### Data for CuO (P4_2/mmc): density against biaxial strain in the (001) plane

For CuO (P4_2/mmc), the biaxial strain in the (001) plane is to be found at which the density equals 6.00 g/cm³ to within 0.02 g/cm³. The question is answered by calculations with PBEsol, using VASP. No settings other than -2.4, -1.2, 0, +1.2 and +2.4 % were considered in the calculations.

The first run, at -1.2 %, gives 6.26 g/cm³. The next run used 0 %, which gave 6.17 g/cm³. This setting was chosen on the side indicated by physics, since stretching a crystal usually lowers its density and the preceding value was too high.

The target is estimated at about +2.3 % by a straight line through the two latest runs. The nearest setting that can be used is +2.4 %, and it gives 5.99 g/cm³. The deviation from the target is within the tolerance. The search was therefore closed.

The runs are summarized in the following table in the order in which they were made.

| strain (%) | density (g/cm³) |
|---|---|
| -1.2 | 6.26 |
| 0 | 6.17 |
| 2.4 | 5.99 |